Identifying a crystal with a given band gap among crystals of the CsCl type

Among 9 crystals of the CsCl type, we look for a band gap of 4.731 eV, allowing a tolerance of 0.100 eV. The band gap is computed with HSE06@PBE in GPAW 26.7.0, one candidate at a time. All structures used here were relaxed beforehand with r2SCAN.

Each candidate's mean atomic mass is available beforehand and is shown below.

\begin{tabular}{lr}
\hline
candidate & mean atomic mass (u) \\
\hline
RbI & 106.2 \\
KI & 83.0 \\
LiCl & 21.2 \\
CsI & 129.9 \\
CsCl & 84.2 \\
CsAu & 164.9 \\
TlI & 165.6 \\
RbBr & 82.7 \\
CsBr & 106.4 \\
\hline
\end{tabular}

Among crystals of the CsCl type, a higher mean atomic mass has mostly gone together with a smaller band gap in earlier results, and the choice of candidates is guided by this. We start with LiCl, which gives 5.678 eV. The value exceeds the target, so we turn to a higher mean atomic mass and calculate RbBr (82.7 u), which yields 5.170 eV. The last two results define a straight line that reaches the target at a mean atomic mass of about 135.8 u. The nearest candidate still available is CsI, with 129.9 u, and its result is 4.682 eV. This crystal is therefore the one that was sought, and the search ends after three runs.